Picking one of the crystals of four elements by its mean nearest-neighbour distance

I searched 11 crystals of four elements for one with a mean nearest-neighbour distance of 2.242 Å, allowing 0.030 Å either way. The mean nearest-neighbour distance of each candidate came from a separate RPBE calculation in GPAW. Before starting, we already had the mean atomic mass for all candidates, given in the following table.

<table>
<tr><th>candidate</th><th>structure</th><th>mean atomic mass (u)</th></tr>
<tr><td>LuYGaN3</td><td>Imm2</td><td>62.60</td></tr>
<tr><td>TiSnPb2O6</td><td>I4/m</td><td>67.70</td></tr>
<tr><td>ZrSi2GeO8</td><td>Cmm2</td><td>29.00</td></tr>
<tr><td>MgPbTeSe</td><td>P3m1</td><td>109.52</td></tr>
<tr><td>CaCdPCl</td><td>Pmm2</td><td>54.73</td></tr>
<tr><td>ZnHgTeSe</td><td>R3m</td><td>118.14</td></tr>
<tr><td>AlInCu2O4</td><td>P-3m1</td><td>41.61</td></tr>
<tr><td>Sr2HfSnO6</td><td>P4/mmm</td><td>56.84</td></tr>
<tr><td>Si2GeSnO8</td><td>Cmm2</td><td>31.29</td></tr>
<tr><td>NaZn2CuH6</td><td>Fm-3m</td><td>22.33</td></tr>
<tr><td>NaAgPdH4</td><td>I-4m2</td><td>34.47</td></tr>
</table>

A helpful pattern from earlier work on crystals of four elements is that those with a higher mean atomic mass mostly have a larger mean nearest-neighbour distance. We can use that to decide which candidate to try.

For the first run I took ZrSi2GeO8, and the result is 1.847 Å.

This is less than the target, which points toward a higher mean atomic mass. LuYGaN3, with 62.60 u, gives 2.286 Å.

The last two results, joined by a straight line, reach the target at a mean atomic mass near 59.23 u. Sr2HfSnO6 is the nearest remaining candidate, at 56.84 u, and comes out at 2.243 Å.

That is close enough to 2.242 Å, so the search stops with this crystal.